For Al2GaPtRu2 (Cmmm), we looked for the pressure at which the volume per atom was 13.317 Å³, give or take 0.030 Å³. We ran PBE in VASP 6.6.1 at one setting after another. We could only run calculations at 0, 2.5, 5, 7.5 and 10 GPa, so we limited the search to these settings.

We started at 0 GPa and got 13.932 Å³.

At this point the value was too high. We knew that pressure lowers the volume per atom, so we chose 2.5 GPa as the next setting, on the side that this pointed to. It gave 13.765 Å³.

A linear estimate from the last two runs put the target near 9.2 GPa. We used 10 GPa, the closest setting we could take, and obtained 13.322 Å³.

That was close enough, and the search ended here.

The runs described so far are gathered in the following table, in the order in which they were done.

| pressure (GPa) | volume per atom (Å³) |
|---|---|
| 0 | 13.932 |
| 2.5 | 13.765 |
| 10 | 13.322 |